This section identifies a crystal among 11 crystals of four elements whose formation energy equals −1.242 eV/atom within 0.060 eV/atom. Each candidate is calculated in turn with r2SCAN in VASP 6.6.1. We list the volume per atom of all candidates, taken from earlier calculations, in the table below.

| candidate | volume per atom (Å³) |
|---|---|
| ZnCdSn2Sb4 (I-4) | 33.3 |
| Al4Cd2S7O (R3m) | 18.1 |
| HfTiV2N4 (Pmm2) | 9.7 |
| Cd2SiSnAs4 (Ama2) | 26.3 |
| KNaNiF4 (I4mm) | 13.8 |
| Sc3AlInN5 (Imm2) | 11.1 |
| In2NiAgAu (P3m1) | 19.0 |
| MgSnTeSe (P3m1) | 33.8 |
| Li2SnPbO4 (P-6m2) | 14.4 |
| Cd3BiAs2P (P-6m2) | 30.4 |
| GeSn4PbTe6 (C2/m) | 31.8 |

In earlier results for crystals of four elements, crystals with a larger volume per atom mostly show a higher formation energy. The search relies on this trend. Cd3BiAs2P comes first, with a calculated formation energy of 0.052 eV/atom. The value exceeds the target. We therefore choose Al4Cd2S7O, whose volume per atom is smaller at 18.1 Å³, and obtain −1.251 eV/atom. This crystal is therefore the one we look for, and the search ends.